I had 12 point defects in crystals that contain germanium and wanted one with a maximum gap near the Fermi level of 4.142 eV, give or take 0.200 eV. Using PBEsol in Quantum ESPRESSO 7.5, I calculated the maximum gap near the Fermi level for one candidate after another. Earlier calculations already give the distance to the site's neighbours of each candidate, and I have collected them in the table below.

```
candidate	crystal structure	defect	mean distance to neighbours (Å)
ZrGeO4	I4_1/a	25% Si	1.67
Ti3GeO8	C222	4.17% N	1.97
HfGe2SnO8	I-4	12.5% F	2.08
Si3Ge5Sn2	C2	20% C	2.07
Si2Ge	P3m1	Al-doped, cell of 24 atoms	2.43
Si2GeN4	Pm	Se-doped, cell of 28 atoms	2.28
MgGa2GeN4	Pmm2	Bi-doped, +2% biaxial strain in the (001) plane, cell of 32 atoms	2.21
SiGeO4	Cm	16.7% B	1.46
Cu2GePbS4	I-4	25% Pt, −1.2% biaxial strain in the (001) plane	2.45
Ge3N4	Fd-3m	S-doped, cell of 28 atoms	2.32
Si2GeO6	C2	12.5% Al	1.75
Si2Ge3SnN8	Imm2	Al-doped, cell of 28 atoms	2.00
```

To pick the next candidate, I leaned on a pattern seen in earlier results for point defects in crystals that contain germanium: where the distance to the site's neighbours is larger, the maximum gap near the Fermi level is mostly smaller.

I began with Se-doped Si2GeN4 and got 2.108 eV.

That is too low, so next comes a crystal with a smaller distance to the site's neighbours: Ti3GeO8 with 4.17% N, with 1.97 Å. It gives 1.528 eV.

Against the rule of thumb, the result for Ti3GeO8 with 4.17% N drifted away from the target. The distance to the site's neighbours alone does not decide, and I went on. Falling short of the target, I turned to a crystal with a smaller distance to the site's neighbours, SiGeO4 with 16.7% B at 1.46 Å. It gives 4.166 eV.

With this, the search is over: this crystal is the one I was after.